### Matching a target effective hole mass within crystals of three elements

We screen 13 crystals of three elements for an effective hole mass of 0.9 mₑ, allowing 0.1 mₑ, with sequential PW91 calculations in SIESTA. Earlier calculations provide the minimum direct gap of each candidate, listed in the following table.

```
candidate         minimum direct gap (eV)
GaAl3N4 (P3m1)                       3.23
VAlO4 (I-4m2)                        0.78
Pb6SeS5 (P-6m2)                      1.36
BPC2 (P222_1)                        0.87
Al7Sb4P3 (R3m)                       0.38
Mg3CdS4 (Amm2)                       2.49
LaLuO3 (R-3c)                        3.84
Ga5In3N8 (Pm)                        0.63
Ga4As3P (Cm)                         0.41
Al3Sb2As (I-4m2)                     0.93
ZrGeO4 (Cmmm)                        1.03
MgZn3O4 (Cm)                         1.43
Zn4HgS5 (R3m)                        0.92
```

Among crystals of three elements, earlier results indicate that the minimum direct gap and the effective hole mass mostly rise together, with a larger minimum direct gap pointing to a larger effective hole mass. This guides the search.

1. The search begins with BPC2, which yields 0.3 mₑ.
2. Since the result is too low, the next candidate has a larger minimum direct gap. Mg3CdS4 (2.49 eV) gives 0.8 mₑ.

The crystal thus meets the target of 0.9 mₑ, and no further candidate is needed.